At what share of Ge replaced by C does the lattice parameter c of Si4Ge5Sn (Imm2) reach 4.827 Å, to within 0.060 Å? We answer this with calculations using PBE in GPAW 26.7.0. We can carry out runs at 0, 40, 60, 80 and 100 % and at no other settings.

The first run, at 60 %, gives 5.037 Å. We are above the target, and one run cannot show the way. A second run, at 80 %, gives 4.827 Å. This is within the tolerance, and the search ends here after two runs.